For ZrHfO4 (R-3m), the pressure is sought at which the volume per atom comes to 10.57 Å³ within 0.01 Å³. The runs use PBEsol in VASP. Calculations are available only at the following settings: 0, 1.5, 3, 4.5 and 6 GPa.

At 0 GPa, the first run yields 10.69 Å³. The result is too high, and because pressure lowers the volume per atom, the next setting is 1.5 GPa. It yields 10.63 Å³. The last two runs, joined by a straight line, meet the target at about 3.0 GPa. The run at 3 GPa, the nearest available, gives 10.57 Å³. The result meets the target of 10.57 Å³ within the tolerance, so no further run is needed. The search took three runs.